This search goes through 13 crystals with the rock-salt structure one at a time, calculating the mean nearest-neighbour distance with PET-MAD-S 1.6+D3(BJ) in UPET, until one reaches 2.5554 Å within 0.0500 Å. Known values of mean atomic mass for all candidates:

```json
[
  {"candidate": "GaN", "mean atomic mass (u)": 41.87},
  {"candidate": "ZnO", "mean atomic mass (u)": 40.69},
  {"candidate": "SrTe", "mean atomic mass (u)": 107.61},
  {"candidate": "CaS", "mean atomic mass (u)": 36.07},
  {"candidate": "MgO", "mean atomic mass (u)": 20.15},
  {"candidate": "AgI", "mean atomic mass (u)": 117.39},
  {"candidate": "CaO", "mean atomic mass (u)": 28.04},
  {"candidate": "MgTe", "mean atomic mass (u)": 75.95},
  {"candidate": "BaSe", "mean atomic mass (u)": 108.15},
  {"candidate": "BaTe", "mean atomic mass (u)": 132.47},
  {"candidate": "SrO", "mean atomic mass (u)": 51.81},
  {"candidate": "SrSe", "mean atomic mass (u)": 83.30},
  {"candidate": "CsCl", "mean atomic mass (u)": 84.18}
]
```

The choice is steered by earlier results for crystals with the rock-salt structure, in which mean atomic mass and mean nearest-neighbour distance mostly rise together, a higher mean atomic mass going with a larger mean nearest-neighbour distance.

1. The first candidate is ZnO, and its mean nearest-neighbour distance comes out as 2.1229 Å.
2. As the result is below the target, the next candidate should have a higher mean atomic mass. SrSe, at 83.30 u, comes out at 3.1163 Å.
3. By a linear estimate the target sits at a mean atomic mass of about 59.24 u, so the next candidate is SrO, with 51.81 u, the nearest of those left. Result: 2.5719 Å.

That is the one. Three runs in all.